The aim was to find the pressure for which ScS (rock salt) has a Fermi velocity of 7.840 ×10⁵ m/s, to a tolerance of 0.030 ×10⁵ m/s. Calculations were carried out with PBEsol in the unnamed plane-wave code. Runs are available at 0, 2, 4 and 8 GPa and at no other settings.

We began at 0 GPa, which yielded 7.556 ×10⁵ m/s. An extreme setting was used for the first run, and its value fell short of the target. The remaining candidates therefore all lay to one side of it. Moving to 2 GPa gave 7.699 ×10⁵ m/s. From a linear estimate through the last two runs, the target should be reached at roughly 4.0 GPa. At 4 GPa, the closest accessible setting, the value was 7.833 ×10⁵ m/s. With this value inside the tolerance, the search was concluded.